### Matching a required shear modulus within a set of crystals of space group R3m

We are looking for a shear modulus of 39.3 GPa, within 2.0 GPa, among 12 crystals of space group R3m. The shear modulus is calculated for one crystal at a time, with PET-OMAD-S in UPET.

For each candidate, the mean nearest-neighbour distance is known from earlier calculations and is shown in the table.

```
candidate      mean nearest-neighbour distance (Å)
SnPb4Te4Se                                    3.15
GaInB2N4                                      1.69
MgCdS2                                        2.46
Al2GaInP4                                     2.38
Ga2In2Bi2SbAs                                 2.69
ZnCd3HgTe5                                    2.76
MgCdSe2                                       2.59
SiGePbC                                       2.11
GaBP2                                         2.07
AlGa2In2Sb5                                   2.69
Al3Ga2SbAs4                                   2.47
Si4Ge5Sn                                      2.42
```

This trend holds for crystals of space group R3m in earlier results: a larger mean nearest-neighbour distance mostly comes with a lower shear modulus. It helps us decide which candidate to try.

As a first try we take Al3Ga2SbAs4. The calculated shear modulus is 33.2 GPa. Being below the target, the result points to a smaller mean nearest-neighbour distance. For Al2GaInP4 (mean nearest-neighbour distance 2.38 Å), the calculation gave 38.1 GPa. The result is close enough, so the search can stop here with this crystal.